This study searches 10 films that contain bismuth for an ionisation energy of 7.765 eV within 0.100 eV. Each candidate is evaluated in turn with PBE as implemented in VASP. The candidates are listed below together with their mean nearest-neighbour distance, as obtained in earlier calculations.

```json
[
  {"candidate": "Ge2BiSbTe5(010)", "crystal structure": "Cm", "film": "9.3 Å", "mean nearest-neighbour distance (Å)": 2.825},
  {"candidate": "Li2NbBiO6(11-20)", "crystal structure": "R-3", "film": "5.3 Å", "mean nearest-neighbour distance (Å)": 1.954},
  {"candidate": "Al2BiAs(11-20)", "crystal structure": "R3m", "film": "4.3 Å", "mean nearest-neighbour distance (Å)": 2.510},
  {"candidate": "InBBiAs(11-20)", "crystal structure": "R3m", "film": "4.1 Å", "mean nearest-neighbour distance (Å)": 2.251},
  {"candidate": "Al2Ga2BiSb2P(11-20)", "crystal structure": "–", "film": "9 Å, P at the surface", "mean nearest-neighbour distance (Å)": 2.553},
  {"candidate": "AgBiO2(110)", "crystal structure": "Pmc2_1", "film": "3.5 Å", "mean nearest-neighbour distance (Å)": 2.113},
  {"candidate": "NaBiSe2(001)", "crystal structure": "Fd-3m", "film": "6.0 Å", "mean nearest-neighbour distance (Å)": 2.811},
  {"candidate": "Mg3Bi2(11-20)", "crystal structure": "P-3m1", "film": "9.4 Å", "mean nearest-neighbour distance (Å)": 2.938},
  {"candidate": "BiSb(11-20)", "crystal structure": "R3m", "film": "9.0 Å", "mean nearest-neighbour distance (Å)": 3.012},
  {"candidate": "BiVO4(110)", "crystal structure": "I4_1/amd", "film": "5.2 Å", "mean nearest-neighbour distance (Å)": 1.812}
]
```

In the case of films that contain bismuth, earlier work shows that a larger mean nearest-neighbour distance is largely associated with a lower ionisation energy, and the search is steered accordingly. We begin with Li2NbBiO6(11-20), for which the ionisation energy is 6.743 eV. The result is below the target, so BiVO4(110), with a smaller mean nearest-neighbour distance of 1.812 Å, is calculated next and gives 7.736 eV. Agreement with 7.765 eV is achieved within the tolerance, identifying this crystal as the one sought.